At which share of Cl replaced by I does the volume per atom of Cs2PtCl4 (P4/mmm) reach 39.4 Å³, within 0.6 Å³? We answer this with calculations using PBEsol in the unnamed plane-wave code. We can only run the calculations at the following settings: 0, 50, 75 and 100 %. Values in between are not available.

For a start, we try 75 %, which gives 44.6 Å³.

The result is too high, but a single run does not show which way to move. A second run at 50 % gives 39.7 Å³. This result is within the tolerance, and we are done after two runs.